## Controlling the mean nearest-neighbour distance of AgBr (rock salt) through the share of Ag replaced by Li

The question addressed here was at which share of Ag replaced by Li the mean nearest-neighbour distance of AgBr (rock salt) would equal 2.708 Å to within 0.007 Å. It was answered with PBEsol calculations in VASP. The grid of settings comprised 0, 25, 75 and 100 % only.

The initial setting was 75 %, giving 2.767 Å. The result exceeded the target. With only one point available, the direction of change was unknown, and a further run at 100 % gave 2.705 Å.

The result met the target of 2.708 Å within the tolerance, so no further runs were made. The setting at which exactly 2.708 Å would be reached, interpolated between the runs, was about 98.8 %.